This search seeks the biaxial strain in the (001) plane for which PdP2 (C2/c) has a maximum zone-centre phonon frequency without LO shift of 472.46 cm⁻¹, with a tolerance of 0.40 cm⁻¹. Each run is an LDA calculation performed in SIESTA 5.4.2. Within this study, a crystal can be evaluated at 0, +0.5, +1 and +1.5 % only.

Starting at +1 %, one obtains 466.69 cm⁻¹.

This is below the target, and a single run does not show in which direction to move. A second run is therefore made at 0 %, giving 472.59 cm⁻¹. With 472.59 cm⁻¹ at 0 %, the target of 472.46 cm⁻¹ is met. The search required two runs.